The aim is to find, among 10 crystals that contain lanthanum, one with an elastic constant C11 of 84.5 GPa, within 7.0 GPa. Candidates are calculated one after another with PET-OMat-S+D3(BJ) in UPET 0.3.1.

The mean nearest-neighbour distance of each candidate is known from earlier calculations:

| candidate | mean nearest-neighbour distance (Å) |
|---|---|
| La2Se2S (P-6m2) | 2.887 |
| La2O3 (P-3m1) | 2.429 |
| LaLuO3 (P-6m2) | 2.287 |
| La2Se3 (R-3m) | 2.935 |
| LaClO (P4/nmm) | 2.624 |
| NaLaMgMoO6 (F-43m) | 2.086 |
| LaFe2BiO6 (R3) | 2.075 |
| LaNbN2Cl2 (R3m) | 2.329 |
| LaScB2S6 (R-3) | 1.995 |
| LaScO3 (P-6m2) | 2.221 |

Previous results for crystals that contain lanthanum suggest a link: a larger mean nearest-neighbour distance mostly comes with a lower elastic constant C11. The choice of candidates follows this.

First comes La2O3, with an elastic constant C11 of 207.4 GPa.

Too high. The search moves to a larger mean nearest-neighbour distance and takes La2Se3 (2.935 Å). Its result is 66.8 GPa.

By a linear estimate from the last two results, the target lies near a mean nearest-neighbour distance of 2.871 Å. The closest candidate left is La2Se2S (2.887 Å). It gives 76.3 GPa.

Too low. The search moves to a smaller mean nearest-neighbour distance and takes LaClO (2.624 Å). Its result is 129.5 GPa.

The search ends without a match. Based on the results so far and the rule that guided the search, the wanted crystal should have a mean nearest-neighbour distance between 2.624 Å and 2.887 Å. None of the untried candidates falls in that range. The closest result was that of La2Se2S, at 76.3 GPa.